Calculations with PBEsol in VASP 6.6.1 are used to find the strain along [010] under uniaxial stress at which the band gap of BaTiO3 (Amm2) matches 2.184 eV, with a tolerance of 0.010 eV. Runs were possible at -1.5, 0, +1.5 and +3 % only, and the discussion below is confined to these settings.

The search begins at 0 %, where the result is 2.097 eV. This value is below the target, and a single run does not reveal in which direction the setting should change. A second calculation is therefore made at -1.5 %, giving 1.999 eV. A linear estimate based on the last two runs places the target near +1.3 %. The closest setting that can be used is +1.5 %, and there the result is 2.189 eV. This lies within the tolerance, and the search therefore ends after three runs.